Which biaxial strain in the (001) plane puts the basal-plane Drude plasma energy of ScAs (rock salt) at 2.386 eV, allowing 0.030 eV either way? Runs with r2SCAN in the unnamed plane-wave code provide the answer. The calculations could be run only at -2.4, -1.2, +1.2 and +2.4 %.

We start at +2.4 %. The result is 2.303 eV. Starting at one end of the range gave a value below the target. The search can now only go in one direction. It continues with +1.2 %. The result there is 2.434 eV. The search ends without a match. Settings +1.2 % and +2.4 % are neighbours, and the target of 2.386 eV lies between their results. Neither result is within the tolerance, though. The closer of the two is +1.2 %, at 2.434 eV. A straight line between them would reach the target at about +1.6 %.